For NaLiTaNbO6 (R3), the biaxial strain in the (0001) plane required to bring the volume per atom to 11.891 Å³, within 0.020 Å³, was established by a series of PBE calculations with GPAW 26.7.0. Runs can be performed only at the settings -0.75, 0, +0.75 and +1.5 %, and no intermediate values are accessible.

The first calculation, performed at -0.75 %, yielded 11.620 Å³. The value obtained so far was too low. Since stretching a crystal usually gives it more volume, the search moved to 0 %, which gave 11.754 Å³. A linear estimate based on the last two results places the target near +0.77 %. The closest available setting is +0.75 %, at which 11.883 Å³ was obtained. The deviation from the target of 11.891 Å³ is smaller than the tolerance, and the search was stopped at this point.